## Dependence of the volume per atom of Si2GeO6 (C222) on the pressure

This section describes how I searched for the pressure at which the volume per atom of Si2GeO6 (C222) equals 13.745 Å³ within 0.050 Å³, with calculations at the PBEsol+D3(BJ) level in SIESTA. Only 0, 2.5, 5 and 7.5 GPa can be used as settings.

Starting at 0 GPa, I obtain 14.404 Å³.

I found the value to be too high. As pressure lowers the volume per atom, the next setting to try was 5 GPa, and it gave 13.745 Å³. This falls within the tolerance, which ends the search after two runs.